**Finding a wanted bulk modulus among crystals of space group P-3m1**

The task is to find, among 12 crystals of space group P-3m1, a crystal whose bulk modulus is 272.7 GPa to within 8.0 GPa. I run PBEsol calculations in the unnamed plane-wave code for one candidate after another. The table shows the volume per atom of the candidates, taken from earlier calculations.

```
candidate   volume per atom (Å³)
Zr2NbC2N                    11.8
In2O3                       12.3
Ba3SeS2                     32.8
Pd3Si2                      14.8
SiGe5                       22.3
Nb3Mo3C2N4                  10.5
Ti3Ni2                      14.8
MgCdS2                      18.8
Al3Ni2Rh                    12.3
LaYAl2O6                    12.5
In2CuAu                     20.0
PdPt2Sn6                    22.3
```

I choose the next candidate using a trend from earlier results: in crystals of space group P-3m1, a larger volume per atom mostly comes with a lower bulk modulus.

1. I begin the search with LaYAl2O6 and obtain a bulk modulus of 168.1 GPa.
2. That is too low, so I turn to a crystal with a smaller volume per atom: Nb3Mo3C2N4, whose volume per atom is 10.5 Å³. It gives 337.1 GPa.
3. A straight line through the last two results puts the target at a volume per atom of about 11.3 Å³. Of the crystals left, Zr2NbC2N comes nearest, with 11.8 Å³, and it gives 270.8 GPa.

With this crystal I have found the one with 272.7 GPa, after three runs in all.